The question is at which pressure the mean nearest-neighbour distance of Ti (hcp) reaches 2.870 Å, within 0.004 Å. I answer it with MEAM calculations in LAMMPS. Only the following settings can be run: 0, 3, 6, 9 and 12 GPa.

A first calculation at 0 GPa yields 2.896 Å.

The value so far is too high. Since pressure usually brings the atoms closer together, I moved to 3 GPa, which gave 2.872 Å.

This is close enough to the target of 2.870 Å, and the search ends after two runs.